We calculate the mean nearest-neighbour distance of GeSe (R3m) with rev-vdW-DF2 in VASP at several values of the number of layers, and stop when it reaches 2.6080 Å within 0.0030 Å. We restrict the search to 1, 2, 3 and 5 layers, since the setup allows runs at these settings only.

We begin with a run at 2 layers, which gives 2.5658 Å.
We are below the target, but one result cannot show the direction. A second run at 3 layers gives 2.5883 Å.
The last step goes the right way but not far enough, so we continue to 5 layers. It gives 2.6082 Å.
That meets the tolerance, and the search for 2.6080 Å ends here.